Tuning the in-plane stress of Zn2SiO4 (I-42d) through the biaxial strain in the (001) plane

The in-plane stress of Zn2SiO4 (I-42d) should come to −0.91 GPa, within 0.20 GPa. Runs with PBE in SIESTA search for the biaxial strain in the (001) plane that gives it. The only available settings are -1.5, -0.75, +0.75 and +1.5 %.

At −1.5 %, the first run gives −1.57 GPa. Because more stretching needs more tensile stress, a value that is too low points to −0.75 % as the next setting. It gives −0.88 GPa. This meets the target of −0.91 GPa within tolerance, and no further runs are needed. By interpolation between runs, the value −0.91 GPa falls at about −0.783 %.